The question is which of 12 crystals that contain tantalum has a formation energy of -0.4841 eV/atom to within 0.1000 eV/atom. The formation energy is obtained candidate by candidate from PBEsol calculations in VASP 6.6.1. For reference, the table lists the mean nearest-neighbour distance of each candidate, taken from earlier calculations.

```
candidate              mean nearest-neighbour distance (Å)
TaW3 (Fm-3m)                                         2.755
YTaNbInO8 (P2)                                       1.962
ZrTaNb4N6 (C2/m)                                     2.179
TiTaVN3 (P-6)                                        2.002
TaWN (P4/nmm)                                        2.176
TaVCo6 (Cmme)                                        2.445
Ba3Ta2PbO9 (P6_3/mmc)                                2.157
HfTa2Nb2N5 (I4/mmm)                                  2.183
TaSn2BiO6 (Fm-3m)                                    2.207
ZrTaN2 (P4/mmm)                                      2.230
Ti2TaNbCo8 (R3m)                                     2.432
Li2ScTa (Pmm2)                                       2.746
```

Earlier results for crystals that contain tantalum show that those with a larger mean nearest-neighbour distance mostly have a higher formation energy, and we use this to guide the choice of the next candidate.

We start with Ba3Ta2PbO9 and obtain a formation energy of -2.7965 eV/atom. That is too low, so the next candidate should have a larger mean nearest-neighbour distance: Li2ScTa, with 2.746 Å, which gives 0.3886 eV/atom. The value is too high. A smaller mean nearest-neighbour distance should help, so we take TaVCo6, whose mean nearest-neighbour distance is 2.445 Å, and obtain -0.1576 eV/atom. On a straight line through the last two points, the target corresponds to a mean nearest-neighbour distance of about 2.265 Å. We therefore take ZrTaN2, whose mean nearest-neighbour distance of 2.230 Å is the closest left, and obtain -1.5105 eV/atom. The linear estimate from the last two results is a mean nearest-neighbour distance of roughly 2.393 Å. Among those left, Ti2TaNbCo8, at 2.432 Å, is nearest, and its calculation gives -0.2909 eV/atom. After five runs, the search stops without finding the crystal it was meant to find. The rule behind the search and the values obtained so far place the wanted mean nearest-neighbour distance between 2.230 Å and 2.432 Å, but no remaining candidate has a mean nearest-neighbour distance in that range. Of the crystals computed, Ti2TaNbCo8 came closest, with -0.2909 eV/atom.